Calculations with Tersoff in LAMMPS 22 Jul 2025 determine at which share of Si replaced by C the shear modulus of Si (P6_3/mmc) reaches 500.6 GPa within 30.0 GPa. Computations were restricted to 0, 25, 50, 75 and 100 %.

The first run, at 75 %, gives 438.2 GPa.
The result is below the target. To find the direction, a second run is made at 50 %, which gives 183.0 GPa.
Wrong direction, so we turn to 100 %, on the other side, which gives 572.3 GPa.
Neither 75 % nor 100 %, which are neighbours among the available settings, gives a result within tolerance, although the target 500.6 GPa lies between their results. Of the two, 75 % is closer, with 438.2 GPa. A linear estimate places the target at about 87 %.